Sought is the pressure that brings the density of Al2AsP (R3m) to 3.07 g/cm³, to within 0.01 g/cm³, as calculated with r2SCAN in GPAW. At settings other than 0, 1.5, 3 and 6 GPa, no runs are possible.

Starting at 0 GPa, the result is 3.05 g/cm³. The value so far is too low. Since pressure raises the density, the next setting is 1.5 GPa, which gives 3.11 g/cm³. Between the neighbouring settings 0 GPa and 1.5 GPa the result passes the target of 3.07 g/cm³, yet both miss the tolerance. So the search ends without a match. 0 GPa comes closest with 3.05 g/cm³, and a straight line between the two points gives about 0.5 GPa for the target.